Screening crystals of space group P3m1 by maximum atomic spin moment

We search 10 crystals of space group P3m1 for one with a maximum atomic spin moment of 1.43 μB within 0.05 μB, calculating the maximum atomic spin moment with LDA in CP2K for one candidate at a time. The calculations start from structures relaxed with PBE+D3(BJ).

The table below lists the density of states near the Fermi level of each candidate from earlier calculations.

```json
[
  {"candidate": "ScVSe2S2", "DOS within 0.2 eV of the Fermi level (states/eV per atom)": 0.440},
  {"candidate": "CoSO", "DOS within 0.2 eV of the Fermi level (states/eV per atom)": 0.960},
  {"candidate": "VPSe2S2", "DOS within 0.2 eV of the Fermi level (states/eV per atom)": 0.465},
  {"candidate": "VInTe3", "DOS within 0.2 eV of the Fermi level (states/eV per atom)": 0.663},
  {"candidate": "VAsSe2S2", "DOS within 0.2 eV of the Fermi level (states/eV per atom)": 0.475},
  {"candidate": "VSnSeS3", "DOS within 0.2 eV of the Fermi level (states/eV per atom)": 0.285},
  {"candidate": "VSnSe2S2", "DOS within 0.2 eV of the Fermi level (states/eV per atom)": 0.390},
  {"candidate": "VBiSe2S2", "DOS within 0.2 eV of the Fermi level (states/eV per atom)": 0.601},
  {"candidate": "VSn2Se3S3", "DOS within 0.2 eV of the Fermi level (states/eV per atom)": 0.272},
  {"candidate": "VSn2Te3Se3", "DOS within 0.2 eV of the Fermi level (states/eV per atom)": 0.886}
]
```

Earlier results for crystals of space group P3m1 show that those with a higher density of states near the Fermi level mostly have a smaller maximum atomic spin moment, and this trend guides the choice among the candidates.

For ScVSe2S2, the first candidate, we obtain a maximum atomic spin moment of 1.00 μB. This is too low, so we turn to a crystal with a lower density of states near the Fermi level: VSn2Se3S3, with 0.272 states/eV per atom, gives 1.44 μB. This crystal therefore matches the target of 1.43 μB, and the search stops after two runs.